Suppose we want a crystal with an ionisation energy of 5.37 eV, give or take 0.03 eV, among 14 films that contain indium. We calculate the ionisation energy of the candidates one by one with PBEsol, using VASP 6.6.1.

The following table gives, for each candidate, the band gap found in earlier calculations.

```
candidate         crystal structure    film  band gap (eV)
InN(110)                zinc blende  14.1 Å            0.3
AlInO3(11-20)                   R3m   9.7 Å            1.4
Ga3In2As5(100)                   C2   9.2 Å            0.7
Ga4InSb5(11-20)                 R3m   4.4 Å            0.9
Ga2In2SbAs3(010)                 Cm   4.2 Å            1.3
Al4InSb4P(100)                  I-4  19.2 Å            0.7
Al4InSb5(11-20)                 R3m   8.8 Å            0.7
Ga2InAsP2(010)                   Cm   4.0 Å            1.7
GaIn2As3(100)                 I-4m2   6.3 Å            0.2
InBr(010)                      Cmcm  18.1 Å            0.9
AlIn3As2P2(010)                  Cm  10.4 Å            0.9
AgInTe2(11-20)                  R3m   9.2 Å            0.7
LiInO2(11-20)                  R-3m   7.9 Å            1.4
GaInSbN(11-20)                 P3m1   7.8 Å            0.2
```

Our choice was guided by earlier results for films that contain indium, which show that those with a larger band gap mostly also have a higher ionisation energy.

The calculation for GaIn2As3(100), the first candidate, gives 4.87 eV. The result is below the target. Following the rule of thumb, we turn to a larger band gap and try Ga4InSb5(11-20) (0.9 eV), which gives 4.84 eV. Against the rule of thumb, Ga4InSb5(11-20) takes us further from the target. The band gap is clearly not the whole story, but the search goes on. Since we are below the target, we look for a larger band gap. For Ga2InAsP2(010) it is 1.7 eV, and the result is 5.39 eV. So this is the crystal that was sought, and the search ends at this point.